Out of 11 single layers, one with an ionisation energy of 6.03 eV is wanted, within 0.10 eV. The ionisation energy of each candidate is calculated separately, with r2SCAN+D4 in VASP. The structures used here come from an earlier relaxation with r2SCAN+D3(BJ).

The following table gives the band gap of the candidates, based on earlier calculations.

| candidate | band gap (eV) |
|---|---|
| InSbS | 2.2 |
| Cd3Br4Cl2 | 4.1 |
| BiSb5Te9 | 0.9 |
| MgCdH4O4 | 3.2 |
| In2S3 | 1.5 |
| As | 1.0 |
| Sb4Te3Se3 | 0.8 |
| AgNO2 | 1.4 |
| CdI2 | 2.9 |
| CdCl2 | 4.7 |
| GaSe | 2.6 |

For single layers, earlier results indicate that the ionisation energy is mostly higher where the band gap is larger. The choice of candidates follows this trend.

We start with Cd3Br4Cl2, which gives 7.74 eV.

Since the value is too high, the next choice is GaSe, with a smaller band gap of 2.6 eV. The result is 6.06 eV.

This is the crystal the search was looking for.